The biaxial strain in its plane at which Bi2Te2Se (single layer) reaches a target minimum direct gap

This entry records a search for the biaxial strain in its plane that brings the minimum direct gap of Bi2Te2Se (single layer) to 1.30 eV, with a tolerance of 0.01 eV. Each run uses MS2 in GPAW. All structures used here had previously been relaxed with PBE. Results can only be obtained for 0, +1, +2 and +3 %.

The initial calculation, at 0 %, returns 1.37 eV.

A value above the target from the first run, taken at an end of the range, leaves only one direction open. Next in that direction is +2 %, with a result of 1.30 eV.

That is close enough to the target of 1.30 eV, and the search stops after two runs.